Pressure and the density of MoSbBr (P-6m2)

This search determines the pressure that brings the density of MoSbBr (P-6m2) to 7.95 g/cm³ (tolerance 0.02 g/cm³). Each run is an LDA calculation in CP2K 2026.2. Runs are available only at 0, 1, 2 and 3 GPa.

A first calculation at 0 GPa yields 7.69 g/cm³.

Because pressure raises the density, a value that is too low calls for a move toward 1 GPa. That run gives 7.84 g/cm³.

A straight line through the last two runs reaches the target at about 1.7 GPa. The nearest available setting, 2 GPa, gives 7.96 g/cm³.

This meets the target of 7.95 g/cm³ within the allowed deviation. No further runs are needed.